Picking a crystal by its volume per atom from crystals of space group P4/mmm

Which of these 13 crystals of space group P4/mmm has a volume per atom of 20.41 Å³, within 0.70 Å³? We calculate the volume per atom for one candidate at a time, using PBE in VASP 6.6.1.

The table below lists the mean atomic mass of each candidate, which we already know.

```
candidate  mean atomic mass (u)
GaCuSe2                   72.80
K2Be2Pt                   58.26
Ho3N                     127.20
TaTlH4                    64.89
AuPb5                    205.50
Sm3Ta                    158.01
Bi3S                     164.75
AsO                       45.46
MgHf2O                    99.32
ZrZnN                     56.87
MgZnO4                    25.61
MgC                       18.16
Li5Cl3                    17.63
```

Earlier results for crystals of space group P4/mmm show that those with a higher mean atomic mass mostly have a larger volume per atom. We use this to guide our choice.

1. The first candidate is AsO, which gives 15.35 Å³.
2. We are below the target, which points to a higher mean atomic mass. The next candidate is GaCuSe2, with a mean atomic mass of 72.80 u, and it gives 18.82 Å³.
3. A linear estimate based on the last two results points to a mean atomic mass of about 85.33 u. We pick MgHf2O, whose mean atomic mass of 99.32 u is nearest among the remaining crystals, and get 20.13 Å³.

So this is the crystal we were looking for, and the search stops here after three runs.